This section searches for the strain along [0001] under uniaxial stress that gives Zr3TaAl2C2 (P3m1) a mean nearest-neighbour distance of 2.4336 Å, within 0.0005 Å, using CHGNet 0.3.0 in the chgnet package. The workflow can run calculations only at -1.5, -0.75, 0, +0.75 and +1.5 %.

At 0 %, the first calculation gives 2.4315 Å.

The next run uses +0.75 %. It was chosen because the value so far is too low and because stretching a crystal usually moves its atoms apart. The result is 2.4333 Å.

The result is within the tolerance, which ends the search.